The goal is to find the biaxial strain in the (111) plane at which the band gap of BeSe (zinc blende) comes to 3.54 eV, give or take 0.02 eV. The tool for this is DD-PBE0, run in VASP 6.6.1. Before these calculations, the structures had already been relaxed with HSE06. Runs were possible at a fixed set of values, namely -3, -2, -1 and 0 %.

At 0 %, the first calculation yields 3.62 eV.

The first result, from an end of the range, was too high. All remaining settings lie on one side of it. The next choice is −1 %. That run returns 3.54 eV.

This meets the target closely enough, and the search ends.